For CoHSe2 (Cmcm), the task is to locate the pressure that gives a lattice parameter a of 3.518 Å, with a tolerance of 0.006 Å. The runs are done with PBEsol in VASP 6.6.1. Runs exist for 0, 2.5, 5 and 10 GPa and for no other settings, so the question has to be answered on this grid.

The first run, at 0 GPa, gives 3.553 Å.

Our current result is too high. We know from physics that pressure usually shortens the lattice parameters. This points to 2.5 GPa as the next setting, and the calculation gives 3.521 Å.

This is within the tolerance of the target, so the search ends here.